This report follows a search among 10 crystals of space group R-3m. The target is an effective electron mass of 0.40 mₑ within 0.03 mₑ, and we calculate each candidate with LAK in VASP. The table shows the band gap of every candidate, taken from earlier calculations.

| candidate | band gap (eV) |
|---|---|
| CsPt2Se3 | 1.275 |
| ZrHfO4 | 4.016 |
| CsPt2S3 | 1.522 |
| HfGeO4 | 2.205 |
| AlIn3N4 | 1.420 |
| Sc2Ga2InN5 | 2.259 |
| CsPt2Te3 | 0.803 |
| HfTiO4 | 2.047 |
| MgZnSe2 | 1.037 |
| CaZnO2 | 3.415 |

Earlier results for crystals of space group R-3m show that those with a larger band gap mostly have a larger effective electron mass, and this guides the choice.

1. The first candidate is CsPt2Te3, and its effective electron mass comes out at 0.28 mₑ.
2. The last value lies below the target, so the next candidate needs a larger band gap. We choose MgZnSe2 (1.037 eV), which gives 0.24 mₑ.
3. For MgZnSe2, the value moves the wrong way despite its band gap. So band gap is not the only factor, and the search continues. We are below the target and move to a larger band gap: CsPt2S3, at 1.522 eV, yields 0.53 mₑ.
4. By linear estimate from the last two results, the target lies near a band gap of 1.305 eV. The closest remaining candidate, CsPt2Se3 at 1.275 eV, gives 0.41 mₑ.

With this result the crystal matches 0.40 mₑ, and the search stops after four runs.